# Search over thickness of a film with (100) faces for a given work function of Sc4InN5 (C2/m)

At which thickness of a film with (100) faces does the work function of Sc4InN5 (C2/m) come to 3.024 eV, within 0.010 eV? Calculations with PBE in SIESTA 5.4.2 are used to answer this. Before the present calculations, each structure was relaxed with PBEsol. No runs can be made at settings other than 4.6, 9.2, 13.8 and 18.4 Å.

A first run at 9.2 Å yields 3.126 eV. Too high so far. To find out which way to go, a second run is made at 13.8 Å, with the result 3.074 eV. The last step went the right way but not far enough, so the next run is at 18.4 Å. It gives 3.030 eV. With this result the target of 3.024 eV is met within the tolerance, after three runs in total.